Task: determine the share of P replaced by As for which the reflectance at 589 nm of MgP4 (P2_1/c) equals 34.6 % to within 0.4 %, using r2SCAN (shifted to the evGW0@r2SCAN gap) calculations in VASP. The runs are restricted to 0, 12.5, 50, 75 and 100 %, and no other settings are available.

A first calculation at 12.5 % yields 29.4 %. This is too low, and one run does not show which way to go, so a second run is made at 50 %. It gives 32.3 %. A straight line through the last two runs reaches the target at about 80 %. The nearest available setting is 75 %, which gives 34.3 %. This falls within the tolerance, which ends the search.